# Zn4Cd2SnPbTe8 (Pm): biaxial strain in the (010) plane required for a specified minimum direct gap

The minimum direct gap of Zn4Cd2SnPbTe8 (Pm) depends on the biaxial strain in the (010) plane, and r2SCAN runs in VASP 6.6.1 are used to find where it reaches 1.580 eV, within 0.008 eV. Runs are available only at the following settings: -2.4, -1.2, 0, +1.2 and +2.4 %.

The first run, at 0 %, gives 1.547 eV. With one result too low and no direction known, the next run goes to −2.4 %. It gives 1.469 eV. The last two runs define a straight line that meets the target at about +1.0 %. The nearest possible setting, +1.2 %, yields 1.583 eV. The target of 1.580 eV is met within the tolerance after three runs.